This search looks for the share of Sn replaced by Sb at which the density of states near the Fermi level of SiGe5Sn4 (Imm2) hits 0.126 states/eV per atom to within 0.008 states/eV per atom, using PBE+D3(BJ) as implemented in CP2K. The crystal structures were relaxed beforehand with r2SCAN, not with the method used for these values. The setup allows runs at 0, 5, 12.5 and 25 % and at nothing in between.

We start at 0 % and get 0.104 states/eV per atom.

Because the first run already used an extreme setting and its value was too low, the search can only move in one direction. We tried 5 % next, which gives 0.124 states/eV per atom.

This is within the tolerance, and the search is complete after two runs.